This memo tracks a search on NaH (rock salt). The share of Na replaced by Li is varied until the lattice parameter a is 4.49 Å within 0.04 Å. All runs use r2SCAN in the unnamed code. Results can be obtained only for 0, 25, 50, 75 and 100 %.

At 100 %, the first calculation gives 4.01 Å.

Run one was made at an extreme setting and came out too low. That leaves settings on one side only. 50 % is next, with a result of 4.48 Å.

This falls within the tolerance, and the search is done.